Calculations with PBEsol, performed in VASP, are used to locate the biaxial strain in the (001) plane at which MnFeCoNi5 (Pmm2) has a maximum atomic spin moment of 3.08 μB, within 0.01 μB. Within this study, a crystal can be computed at 0, +1.2, +2.4 and +3.6 % only.

A first calculation at +1.2 % yields 3.11 μB. Too high, then, though one run cannot tell which way to adjust. A second run at +3.6 % produces 3.17 μB.

A straight line through the previous two results meets the target at approximately 0.0 %. Running at the nearest available setting, 0 %, gives 3.08 μB. This satisfies the requirement. The setting 0 % gives 3.08 μB, close enough to 3.08 μB, after three runs.